Search over share of As replaced by Sb for a target lattice parameter b in GaInAsP (Cm)

The search described below seeks the share of As replaced by Sb at which GaInAsP (Cm) has a lattice parameter b of 4.0543 Å, within 0.0060 Å, with every run done with PET-OMAD-S in UPET. Runs are available at 0, 33.3, 66.7 and 100 % and at no other settings, which means the setting in question can only be one of these.

A first calculation at 66.7 % yields 4.1373 Å.

Being too high, this value calls for a second run to settle the direction, made at 33.3 % and giving 4.0795 Å.

The last step went in the right direction but not far enough, so the next run goes further, to 0 %, and gives 4.0572 Å.

The result is within the tolerance of the target, which concludes the search.